Determination of the strain along [010] under uniaxial stress at which Fe5Co2Ni3 (P2/m) attains a target density

The question addressed here was at which strain along [010] under uniaxial stress the density of Fe5Co2Ni3 (P2/m) would equal 8.56 g/cm³ to within 0.01 g/cm³. It was answered with PET-OMat-S calculations in UPET. The grid of settings comprised -2, -1, 0, +1 and +2 % only.

A first calculation was made at 0 % and gave 8.48 g/cm³. The run so far had given a value that was too low. The next setting, −1 %, was taken on the side indicated because stretching a crystal usually lowers its density. It yielded 8.52 g/cm³. A straight line through the last two runs reached the target at about −2.0 %. The nearest available setting was −2 %, which gave 8.56 g/cm³. This was within the tolerance, and the search ended.